To find the share of In replaced by Al at which In4BP5 (Cm) had a mean nearest-neighbour distance of 2.285 Å, within 0.005 Å, a series of SevenNet-0 calculations was run in SevenNet. Runs were possible at 0, 25, 50, 75 and 100 % and at no intermediate or further settings.

The first value obtained, at 0 %, was 2.335 Å. At the outermost setting the value was too high. This left the settings on one side only, and of these 25 % was taken next. It gave 2.283 Å. Since this fell within the tolerance, the search stopped after two runs. Between the runs, an interpolation gave about 24.0 % as the setting for exactly 2.285 Å.